Screening of crystals of four elements for a target volume per atom

Using UPET and PET-OMat-S+D3(BJ), the volume per atom of 10 crystals of four elements is calculated one candidate at a time until a value of 25.10 Å³ within 0.40 Å³ is found. The table below lists the known mean atomic mass of each candidate.

```json
[
  {"candidate": "CdCu2SiTe4 (I-4)", "mean atomic mass (u)": 97.25},
  {"candidate": "ZnHgTeS (Pmm2)", "mean atomic mass (u)": 106.41},
  {"candidate": "CdSnSbP (R3m)", "mean atomic mass (u)": 95.96},
  {"candidate": "ZnCd3Te3S (Amm2)", "mean atomic mass (u)": 102.18},
  {"candidate": "Zr2HfSeS5 (P3m1)", "mean atomic mass (u)": 66.69},
  {"candidate": "YGa2InN4 (Pmm2)", "mean atomic mass (u)": 49.90},
  {"candidate": "Mg2Hg2SeS3 (Fmm2)", "mean atomic mass (u)": 78.12},
  {"candidate": "GaIn3Sb3As (Aem2)", "mean atomic mass (u)": 106.80},
  {"candidate": "Ga2Sb2Te3S3 (Cm)", "mean atomic mass (u)": 86.19},
  {"candidate": "ZnCdNCl (P3m1)", "mean atomic mass (u)": 56.81}
]
```

Earlier results for crystals of four elements show that those with a higher mean atomic mass mostly have a larger volume per atom. For crystals of four elements, this is used to guide the choice.

The first candidate is Zr2HfSeS5, with a calculated volume per atom of 22.16 Å³. As the last value lies below the target, Mg2Hg2SeS3, with a higher mean atomic mass of 78.12 u, follows. It yields 24.83 Å³. This result is close enough to 25.10 Å³, and the crystal is taken as the one sought. In total, two runs were made.